# Finding the biaxial strain in the (001) plane that gives ScHf2Nb (Pmm2) a prescribed density

Calculations with PBE in VASP 6.6.1 are used to determine the biaxial strain in the (001) plane at which the density of ScHf2Nb (Pmm2) equals 9.62 g/cm³, within 0.02 g/cm³. Calculations can be carried out at the following settings only: -3, -2, -1 and 0 %.

A first run is made at 0 %, and a value of 9.52 g/cm³ is obtained. The next setting is fixed by the observation that stretching a crystal usually lowers its density. As the present value is too low, the run is made at −1 %. It gives 9.62 g/cm³. The result agrees with the target within the tolerance, so the search is stopped after two runs.